Calculations with SCAN in VASP 6.6.1 are used to identify which of 10 crystals of space group Pm has a band gap of 1.332 eV, within 0.050 eV. The candidates are treated one at a time. All values refer to crystal structures that had been relaxed with PBEsol in an earlier step.

For all candidates, the mean atomic mass is available beforehand. The values are as follows.

```
candidate,mean atomic mass (u)
Al2GaIn2As5,72.79
Si2GeC,35.20
Rb2S3N2O3,34.31
Ga3InN4,47.50
Co2PdPtSi4,66.46
GeSn2N4,52.30
GaInSbP,84.32
GaInSbN,80.08
GaIn3N4,58.78
Ni2PtSi2Ge,73.54
```

Earlier results for crystals of space group Pm show that those with a higher mean atomic mass mostly have a smaller band gap. This guides the choice of candidates. A first calculation for Ga3InN4 yields 1.278 eV. Since the value is too low, a candidate with a lower mean atomic mass follows, namely Si2GeC with 35.20 u. The calculation gives 0.000 eV. The value obtained for Si2GeC departs from the target rather than approaching it. This shows that the mean atomic mass is not the only relevant factor, and further candidates are considered. As the value falls short of the target, the next candidate is chosen with a lower mean atomic mass. This is Rb2S3N2O3 (34.31 u), which yields 1.361 eV. Having reached the target after three runs, the search ends with this crystal.